The aim is to identify which of 15 crystals of two elements has a density of 6.8 g/cm³ within 0.5 g/cm³. Candidates are calculated one after another with rMS-RPBEl in VASP. The candidates are listed below together with their mean atomic mass, which is known beforehand.

| candidate | structure | mean atomic mass (u) |
|---|---|---|
| PtRh3 | I4/mmm | 126.0 |
| TiSi2 | I4/mmm | 34.7 |
| Sc2C | Fd-3m | 34.0 |
| V2Co | I4/mcm | 53.6 |
| NbSi2 | I4/mmm | 49.7 |
| Cu2Pt | cubic Laves | 107.4 |
| YBi | CsCl type | 148.9 |
| Ta2C | Fd-3m | 124.6 |
| GeSn2 | fluorite | 103.3 |
| Mg2Ge | antifluorite | 40.4 |
| NbW | Cmmm | 138.4 |
| GeSn3 | I-42d | 107.2 |
| PtRu | WC type | 148.1 |
| PtGe2 | fluorite | 113.4 |
| Ti2N | P-31m | 36.6 |

Earlier results for crystals of two elements show that those with a higher mean atomic mass mostly have a higher density. This is used to guide the choice of candidates.

The calculation of PtRh3 is carried out first and gives 15.0 g/cm³. This result is above the target, so a crystal with a lower mean atomic mass is taken next: NbSi2, whose mean atomic mass is 49.7 u. It gives 5.6 g/cm³. Drawing a straight line through the last two points, the target should sit near a mean atomic mass of 59.4 u. V2Co is nearest among those left, with 53.6 u, and comes out at 7.1 g/cm³. The target is thereby met within the tolerance, and this crystal is taken as the one looked for.